What biaxial strain in the (001) plane gives KLaTi2O6 (Amm2) the density we want?

The question here is which biaxial strain in the (001) plane brings the density of KLaTi2O6 (Amm2) to 5.32 g/cm³, within 0.01 g/cm³. We answer it with vdW-DF-C09 calculations in SIESTA. Results can be obtained for -2, -1, 0, +1 and +2 % and nothing in between.

A first calculation at -1 % yields 5.25 g/cm³. The value so far is too low. Since stretching a crystal usually lowers its density, the next setting to try is -2 %, which gives 5.32 g/cm³. This is close enough to the target of 5.32 g/cm³, and the search stops.